### The biaxial strain in the (100) plane required for a given in-plane stress of Sn3TeSe2 (I4/mmm)

This entry determines the biaxial strain in the (100) plane at which Sn3TeSe2 (I4/mmm) attains an in-plane stress of -1.287 GPa, within a tolerance of 0.200 GPa. The calculations use PET-MAD-S 1.6 and were run in UPET. The available settings are restricted to -2, -1, +1 and +2 %, and no intermediate values can be computed.

At +1 %, the starting point, the result is 0.782 GPa. The next run uses -2 % and gives -1.752 GPa. This setting was chosen because the value so far was too high, and more stretching needs more tensile stress. A linear estimate from the last two results places the target near -1.4 %. The run is therefore made at -1 %, the closest setting available, and yields -0.852 GPa. Although the target of -1.287 GPa is enclosed by the results for -2 % and -1 %, two neighbouring settings, both miss the tolerance. The best available setting is therefore -1 %, with -0.852 GPa. By linear interpolation, the target would be reached at about -1.5 %.